**The density of crystals that contain copper: finding a match to a target**

Which of 15 crystals that contain copper has a density of 8.8 g/cm³, within 0.2 g/cm³? The density is calculated with PET-OMat-S in UPET, one candidate at a time.

The table lists the known mean atomic mass of every candidate.

| candidate | structure | mean atomic mass (u) |
|---|---|---|
| TiAlNiCu | P4mm | 49 |
| ZnCuO2 | P3m1 | 40 |
| CoCu5Sn6 | P-3m1 | 91 |
| NaCuSe | P4/nmm | 55 |
| Ti2AlCu | I4/mmm | 47 |
| Fe2NiCu4Pt | Amm2 | 77 |
| FeCu2SnSe4 | I-42m | 77 |
| CuPd2Sb | P3m1 | 100 |
| Al5Cu4Ag3 | Cmm2 | 59 |
| CuAu2Sn | P3m1 | 144 |
| Ti2Ta2Cu5Ag | P4mm | 88 |
| NiCuMo | P3m1 | 73 |
| ZnCuS4 | P2_1/c | 43 |
| InCuAg | P-6m2 | 95 |
| Cu2AgRh | Pmm2 | 84 |

Earlier results for crystals that contain copper show that those with a higher mean atomic mass mostly have a higher density. This guides the choice.

1. For FeCu2SnSe4, the first candidate, the density is 5.5 g/cm³.
2. The value is too low, so InCuAg is tried next for its higher mean atomic mass of 95 u. It gives 8.9 g/cm³.

Being close enough to 8.8 g/cm³, this crystal ends the search.